# Finding the strain along [001] under uniaxial stress that gives GeO2 (P4_2/mnm) a target band gap

At which strain along [001] under uniaxial stress does the band gap of GeO2 (P4_2/mnm) come to 3.463 eV, within 0.020 eV? We answer this with G0W0@PBE calculations in ABINIT 10.8.3. The crystal structures stem from an earlier PBEsol relaxation. Runs are available at -1, 0, +1 and +2 % and at no other setting.

At 0 %, the first calculation yields 3.311 eV.

The result is too low. One point does not fix the direction, so we test -1 %, which yields 3.455 eV.

That meets the target of 3.463 eV within the tolerance, and the search stops after two runs.